Target: a lattice parameter b of 3.07 Å (within 0.01 Å) for Si4GeC5 (Cm). The pressure is varied and each setting is calculated with PBE in VASP 6.6.1. Calculations are available only at 0, 4, 8 and 12 GPa.

The search begins at 0 GPa with a result of 3.13 Å. The value so far is too high. Since pressure usually shortens the lattice parameters, the next run uses 4 GPa, which gives 3.11 Å. The last two results, joined by a straight line, point to about 12.0 GPa. At 12 GPa, the nearest setting, the result is 3.07 Å. The result meets the target of 3.07 Å within the tolerance. The search is complete.